Which of 11 crystals that contain silver comes to a minimum direct gap of 4.152 eV, within 0.100 eV, is found by calculating the candidates one after another with HSE06 in the unnamed plane-wave code.

Previous calculations have established the volume per atom of every candidate. These values are collected in the following table.

```
candidate	volume per atom (Å³)
AlCd2AgSe4 (I-42m)	26.87
In2AgAuS4 (I-4)	24.50
LiAl2AgS4 (I-4)	20.60
LiAgB2Te4 (I-4)	23.61
Ag3PSe4 (Pmn2_1)	25.31
In2CuAgTe2Se2 (C2)	29.35
LiAl2AgSe4 (I-4)	24.00
LiAl2AgTe4 (I-4)	30.35
Ag2SO3 (P2_1/c)	15.34
Ag3P (ReO3 type)	27.87
AlGaAg2O4 (R-3m)	11.53
```

In earlier results for crystals that contain silver, the volume per atom and the minimum direct gap have mostly moved in opposite directions, so that a larger volume per atom meant a smaller minimum direct gap. The search follows this trend.

1. We start with LiAl2AgSe4. Its minimum direct gap is 3.176 eV.
2. The last result lies below the target, which calls for a smaller volume per atom. The candidate LiAl2AgS4, at 20.60 Å³, yields 4.131 eV.

With this, the target of 4.152 eV is met within the tolerance, and the search among the crystals is over.